Aim: find the pressure at which LaNb2AgO7 (I-4m2) has a change in volume per atom of -6.002 %, within 0.300 %. Calculations with PET-MAD-S 1.6 in UPET. Runs can be set up at 2.5, 5, 7.5 and 10 GPa. Intermediate settings are not possible.

Run 1, at 10 GPa, gives -7.752 %. The starting setting was the end of the available range, and its value was too low. The search can move in one direction only. Next: 5 GPa, giving -4.408 %.

A straight line through the last two runs reaches the target at about 7.4 GPa. Nearest available setting 7.5 GPa: -6.190 %. That meets the target -6.002 % within tolerance. Search stopped after three runs.

The table gives every run in order of execution.

```
pressure (GPa)  change in volume (%)
10                            -7.752
5                             -4.408
7.5                           -6.190
```